This section determines, by PBEsol calculations in VASP, the biaxial strain in the (001) plane that brings the in-plane stress of Si5Ge2C3 (I-4m2) to -5.19 GPa with a tolerance of 0.80 GPa. The available runs are restricted to -3, -1.5, +1.5 and +3 %.

The search begins at +1.5 %, where the value is 2.35 GPa. It is known that more stretching needs more tensile stress. With the present value too high, the search therefore moves to -3 %, which returns -6.97 GPa. A straight line through the last two runs reaches the target at about -2.1 %. The nearest available setting is -1.5 %, which gives -3.19 GPa. Between the adjacent settings -3 % and -1.5 % the result crosses -5.19 GPa, but neither result is within tolerance, so no available setting qualifies. The closest is -3 % (-6.97 GPa). Interpolating linearly between them gives an estimate of about -2.3 %.